This search asks which of 10 crystals of space group R3m reaches a band gap of 1.560 eV, within 0.100 eV. The band gap is computed for a single candidate at each step, with HSE06@PBE in GPAW 26.7.0. The crystal structures were relaxed beforehand with PBEsol.

Here are the candidates together with their known mean atomic mass.

| candidate | mean atomic mass (u) |
|---|---|
| Ca3LaTa3O12 | 52.3 |
| ZrGe2N4 | 41.8 |
| SnPbTeS | 121.4 |
| MgPbSe2 | 97.4 |
| ZnPbSeS | 95.9 |
| Mg2SeS | 39.9 |
| Mg2AsI | 62.6 |
| AlTlAsP | 84.3 |
| Al3GaSbAs3 | 62.1 |
| ZrSiGe4N8 | 37.3 |

In earlier results for crystals of space group R3m, mean atomic mass and band gap mostly move in opposite directions: a higher mean atomic mass tends to mean a smaller band gap. The first candidate is AlTlAsP, with a band gap of 0.783 eV. Since the result is below the target, we pick a crystal with a lower mean atomic mass, namely Mg2AsI (62.6 u). It gives 1.516 eV. That meets the target of 1.560 eV, and this crystal is the one we were after.